# Finding the share of Si replaced by Ge that gives a target band gap for Si3SnO8 (Pmmm)

Target: band gap of Si3SnO8 (Pmmm) equal to 1.5 eV within 0.1 eV, varying share of Si replaced by Ge. Method PBEsol, code VASP. There are no runs outside 0, 33.3, 66.7 and 100 %, so intermediate settings cannot be checked.

The initial calculation at 100 % gives 1.0 eV. Too low at the extreme setting means the remaining settings are all on one side. The next run uses 33.3 % and returns 2.3 eV. A straight line through the last two runs hits the target at about 74 %. The nearest available setting is 66.7 %, which gives 1.5 eV. That is within the tolerance of the target, so the search stops here after three runs.